This search sought the biaxial strain in the (111) plane giving Tl2SiF6 (Fm-3m) a mean nearest-neighbour distance of 1.9926 Å, within 0.0010 Å. All runs used PET-OMAD-S with UPET. Runs were possible only at -3, -2, -1 and 0 %.

The search started at -3 %, which gave 1.9798 Å. The last value came out too low. As stretching a crystal usually moves its atoms apart, the appropriate side was clear, and -2 % produced 1.9860 Å.

The last two results, joined by a straight line, pointed to about -0.9 %. The nearest setting was -1 %, which gave 1.9923 Å. The tolerance was met at this point, and the search for 1.9926 Å was complete.

The table below records every run from this study in the order it was carried out.

| strain (%) | mean nearest-neighbour distance (Å) |
|---|---|
| -3 | 1.9798 |
| -2 | 1.9860 |
| -1 | 1.9923 |